This workflow searches for the strain along [100] under uniaxial stress that brings the transverse strain of NiWSe4 (P2/c) to 0.3 % (tolerance 0.1 %). Each run is an r2SCAN calculation in the unnamed plane-wave code. Calculations can be carried out only at -1.5, -0.75, +0.75 and +1.5 %, so any answer is restricted to these settings.

The search begins with a run at -1.5 %. The result is 0.6 %. At this point the result is too high. It is known that a crystal that is stretched in one direction usually shrinks across it, so the search moves to +0.75 %, obtaining -0.3 %.

The last two runs, joined by a straight line, point to about -0.75 %. Running at the nearest available setting, -0.75 %, gives 0.3 %. The result is close enough to 0.3 %, and the search stops here after three runs.

Each run discussed in this section appears in the table below, listed in the order in which it was made.

```
strain (%)	transverse strain (%)
-1.5	0.6
0.75	-0.3
-0.75	0.3
```